The aim was to find, among 9 crystals that contain magnesium, a crystal whose maximum zone-centre phonon frequency without LO shift equals 475.08 cm⁻¹ to within 10.00 cm⁻¹. Each candidate was calculated in turn using AM05 in VASP 6.6.1.

The bulk modulus of each candidate, as obtained in earlier calculations, appears in the table below.

```
candidate      structure  bulk modulus (GPa)
SrMgO2            P4/mmm              108.56
MgS            rock salt               77.11
Mg2Sn       antifluorite               42.96
MgAuSb      half-Heusler               79.00
Mg2ZrTiO6         P4/mmm              176.53
SrMgS2            P4/mmm               58.64
SrMgTe2           P4/mmm               38.21
Mg2Ge       antifluorite               52.36
Mg2AlCuSe4         I-42m               56.08
```

The selection relied on a trend seen in earlier results for crystals that contain magnesium, in which a higher bulk modulus usually accompanies a higher maximum zone-centre phonon frequency without LO shift.

The search started with Mg2Sn, yielding 215.50 cm⁻¹. With the result below the target, the search moved to MgAuSb, whose bulk modulus is higher at 79.00 GPa, and obtained 198.20 cm⁻¹. The calculation for MgAuSb moved the result in the wrong direction, showing that other factors besides the bulk modulus play a part. The search went on. Since the value was too low, SrMgO2 was calculated next, its bulk modulus of 108.56 GPa being higher. The result was 475.99 cm⁻¹. As the value lies within the tolerance, this is the crystal sought, found after three runs.